We search 12 crystals that contain aluminium for a density of 2.560 g/cm³, with a tolerance of 0.400 g/cm³, calculating one candidate at a time with MEAM in LAMMPS 22 Jul 2025.

Each candidate is listed below together with its mean atomic mass, which is known in advance.

```
candidate	mean atomic mass (u)
MgAl5 (C2/m)	27
MgAl2 (P-3m1)	26
Al7Ni (I4/mmm)	31
Al3Ni (R-3m)	35
AlPt (P2_13)	111
Al3Pt5 (Pbam)	132
TiAlNi4 (F-43m)	52
TiAlNi2 (Heusler)	48
Al2Ni (C2/c)	38
TiAl (P3m1)	37
Al2Ni (CdI2 type)	38
MgAl (Pmma)	26
```

For crystals that contain aluminium, previous calculations suggest that the mean atomic mass and the density tend to rise together. We choose the next candidate on that basis. The first candidate is Al3Ni, whose density comes out at 3.948 g/cm³. The result is above the target, so we move to a crystal with a lower mean atomic mass. We choose MgAl2 (26 u), which gives 2.321 g/cm³. The target of 2.560 g/cm³ is met within the tolerance, so this is the crystal we wanted.